### Selecting one of the crystals of three elements by its longitudinal speed of sound

Among 10 crystals of three elements, we look for one with a longitudinal speed of sound of 5.506 km/s within 0.200 km/s. The longitudinal speed of sound is calculated for one candidate at a time with MACE-MPA-0 in MACE.

The volume per atom of each candidate is known from earlier calculations. The values are listed below.

| candidate | volume per atom (Å³) |
|---|---|
| LiMg2Ga (Heusler) | 18.5 |
| NbAlO4 (Pmn2_1) | 13.8 |
| Hf3InN4 (Pm-3m) | 11.9 |
| ScAlO3 (R3c) | 10.0 |
| Ru6Si2Ge (P-62m) | 13.9 |
| Sr3CaMg8 (P3m1) | 30.7 |
| MnCrB8 (C2/m) | 7.5 |
| ZrCrRu2 (P4/mmm) | 15.5 |
| GaFe6Ge2 (P-62m) | 12.6 |
| GePN3 (Amm2) | 12.2 |

Among crystals of three elements, a larger volume per atom mostly goes with a lower longitudinal speed of sound. This is known from earlier results. We use it to choose the next candidate. The first candidate is ScAlO3, with a longitudinal speed of sound of 8.927 km/s. Too high a result calls for a larger volume per atom. The candidate ZrCrRu2, at 15.5 Å³, gives 5.558 km/s. The result agrees with the target of 5.506 km/s within the tolerance. This crystal is the one looked for.